The question here is which shear strain between [001] and [010] gives HfB2O5 (P2_1/c) a minimum direct gap of 4.567 eV, within 0.005 eV. It is answered by a series of PBE calculations in VASP 6.6.1. Calculations are available only at the settings 0, +2.25, +4.5 and +6.75 %.

The search begins at 0 %, where the result is 4.582 eV. First run: extreme setting, value too high. Only the settings on one side remain, so +2.25 % comes next. Result: 4.569 eV. This is close enough to the target of 4.567 eV, and the search stops.